For GaIn3AsN3 (Amm2), I want the share of In replaced by Al that puts the mean nearest-neighbour distance at 2.0144 Å, within 0.0010 Å. The runs use PET-OMat-S in UPET 0.3.1. I can give results for 0, 16.7, 66.7, 83.3 and 100 % only, since these are the settings at which runs are possible.

The run at 66.7 % comes first and gives 2.0240 Å. The value is too high. With only one run the direction is unknown, so I try 83.3 % next, which gives 2.0138 Å. It meets the target of 2.0144 Å within the tolerance, so I made no further runs.